**Grüneisen parameter among crystals of the Cu3Au type**

The task is to find a crystal with a Grüneisen parameter of 1.851, within 0.060, among 12 crystals of the Cu3Au type. The Grüneisen parameter of each candidate is computed separately with PBEsol in Quantum ESPRESSO. For each candidate, the bulk modulus from earlier calculations is:

| candidate | bulk modulus (GPa) |
|---|---|
| YIn3 | 62.9 |
| LaIn3 | 59.1 |
| Cu3Pt | 204.2 |
| AgMo3 | 245.6 |
| La3Y | 32.2 |
| NbZn3 | 143.4 |
| CaLa3 | 26.3 |
| HfIr3 | 308.3 |
| ScIn3 | 65.9 |
| ScPd3 | 169.7 |
| Cu3Pd | 182.8 |
| TiPd3 | 209.6 |

For crystals of the Cu3Au type, earlier results indicate that the Grüneisen parameter is mostly larger where the bulk modulus is higher. The choice of candidates follows this trend. The first run concerns CaLa3 and gives 0.646. The result is below target, so a higher bulk modulus is called for. TiPd3 has 209.6 GPa and comes out at 2.322. A linear estimate based on the last two runs points to a bulk modulus of about 158.1 GPa. ScPd3, at 169.7 GPa, is the nearest remaining choice and gives 2.154. Linear estimate from the last two points: a bulk modulus of about 97.7 GPa. The closest remaining candidate is ScIn3, at 65.9 GPa, which gives 2.009. The value exceeds the target, so the choice moves to a lower bulk modulus. La3Y (32.2 GPa) gives 0.535. Drawing a straight line through the last two points gives a target bulk modulus of about 62.3 GPa. The candidate closest to this is YIn3, with 62.9 GPa. It yields 1.892. The result meets the target of 1.851, so this is the crystal that was looked for.